This part of the report searches for the strain along a shortest lattice vector under uniaxial stress that gives WS2 (single layer) a minimum direct gap of 1.74 eV, within 0.02 eV, based on calculations with LDA in PySCF. These calculations start from crystal structures which had been relaxed with PBE beforehand. Only the settings 0, +1.5, +3 and +4.5 % were available for the runs.

The first run, at 0 %, gives 1.87 eV. Run one used an end setting and came out too high. That leaves settings on one side only. Next is +1.5 %, which gives 1.80 eV. A linear estimate from the last two runs puts the target near +2.8 %, so I chose the nearest available setting, +3 %, where the result is 1.70 eV. Neither +1.5 % nor +3 % meets the tolerance, although the target of 1.74 eV lies between their results and the two settings are neighbours. The closest result is 1.70 eV, from +3 %. Drawing a straight line between both results gives about +2.4 % for the target.